Goal of this workflow: a mean nearest-neighbour distance of 1.9805 Å (within 0.0020 Å) for Zn3GaInO6 (R3m), reached by adjusting the pressure. Each run is a WC calculation in SIESTA 5.4.2. You can choose from 0, 3, 6 and 12 GPa. Other settings cannot be run.

Running at 3 GPa first, we obtain 1.9683 Å. So far the value is too low, and pressure usually brings the atoms closer together. That points to 0 GPa as the next setting, and it gives 1.9796 Å. At 0 GPa we reach 1.9796 Å, so the target is met. In all, two runs were needed.